**Target mean nearest-neighbour distance for TaNb2N3 (Immm): a search over pressure**

The question addressed is which pressure gives TaNb2N3 (Immm) a mean nearest-neighbour distance of 2.1806 Å to within 0.0008 Å. The answer comes from a series of PBE calculations in Quantum ESPRESSO 7.5. Runs are possible only at the following settings: 0, 2, 4 and 6 GPa.

Starting at 0 GPa, the workflow obtains 2.1864 Å. It is known that pressure usually brings the atoms closer together. With the value so far too high, the workflow continues on the side this indicates and calculates 2 GPa, which yields 2.1825 Å.

Since the last change helped but fell short, the setting is pushed further to 4 GPa. The result there is 2.1786 Å. Between 2 GPa and 4 GPa, two neighbouring settings, the result crosses the target of 2.1806 Å, although neither run lands within the tolerance. The workflow reports 2 GPa as the closest, with 2.1825 Å, and notes that interpolating linearly between the two results gives about 3.0 GPa.